Candidates with a given minimum direct gap from crystals of four elements

Among 11 crystals of four elements, one with a minimum direct gap within 0.10 eV of 1.26 eV is sought. Calculations with PBE in VASP 6.6.1 are run for one candidate at a time. For the crystal structures, a prior relaxation with r2SCAN was used. For each candidate, the table gives the mean atomic mass, which is known beforehand.

| candidate | structure | mean atomic mass (u) |
|---|---|---|
| HfTi2Pb3O9 | Cmmm | 69.3 |
| Cs2NaInCl6 | Fm-3m | 61.6 |
| AlIn7AsP7 | Pm | 70.2 |
| AlGa4BN6 | P3m1 | 33.4 |
| Zr2TiPb3O9 | Pm | 66.4 |
| Sc2GeTe2Se2 | I-4m2 | 82.2 |
| BaSr2Hf3O9 | P-3m1 | 66.1 |
| LuYSi2O7 | C2 | 39.3 |
| GeSnTeSe | R3m | 99.5 |
| CsInMoS4 | F-43m | 67.4 |
| Sr2NbAlO6 | P4/mmm | 39.1 |

The choice of candidates follows a pattern seen in earlier results for crystals of four elements: a higher mean atomic mass mostly comes with a smaller minimum direct gap.

The first candidate is Zr2TiPb3O9, and its minimum direct gap comes out as 2.80 eV. That is too high, so a crystal with a higher mean atomic mass comes next: Sc2GeTe2Se2, with 82.2 u. It gives 0.50 eV. By a linear estimate from the last two results, the target corresponds to a mean atomic mass of about 77.0 u. Among those left, AlIn7AsP7 is nearest with 70.2 u. It gives 0.61 eV. That is too low, so a crystal with a lower mean atomic mass comes next: CsInMoS4, with 67.4 u. It gives 1.30 eV. This is the crystal that was looked for, so the search ends here.